Using VASP 6.6.1 with PBE+U, the volume per atom is calculated for one of 12 crystals that contain oxygen after another, until one comes within 0.20 Å³ of 13.18 Å³. To guide the choice, the mean atomic mass is known for all candidates:

```
candidate   structure  mean atomic mass (u)
VAlFeO4          Imma                 28.25
VCrNi2O6       P2_1/m                 31.63
FePbBO4          Pnma                 48.26
LiCrP2O7         P2_1                 21.17
Cs2Na2VO4        C2/m                 47.42
VAg2SiO5       P4/nmm                 41.64
SrV2P2O8          R-3                 29.19
Mn4Zn3O6F6      I-43m                 32.94
Li4CoRh3O8        P-1                 32.71
La4NiAgO8        Cmmm                 60.73
MnB3O6           Ibam                 18.34
Sr2ScVO6       P2_1/c                 36.71
```

The choice here is guided by earlier results for crystals that contain oxygen, where a higher mean atomic mass has mostly come with a larger volume per atom. First up is La4NiAgO8, with a result of 14.59 Å³. That is above the target. Next comes FePbBO4, with a lower mean atomic mass of 48.26 u, and it gives 13.20 Å³. So this is the crystal in question, and the search stops after two runs.